### The volume per atom of ScAl2GaN4 (P4mm) as a function of the strain along [001] under uniaxial stress

The task is to find the strain along [001] under uniaxial stress that brings the volume per atom of ScAl2GaN4 (P4mm) to 9.34 Å³, within 0.01 Å³. Each run is a calculation with PET-MAD-S 1.6 in UPET. Calculations are available only at the following settings: -1, 0, +1 and +2 %.

A first calculation at 0 % yields 9.38 Å³. So far the result is too high. It is known that stretching a crystal usually gives it more volume. The search therefore moves to -1 %. The value there is 9.34 Å³. That value falls within the tolerance, and the search stops here.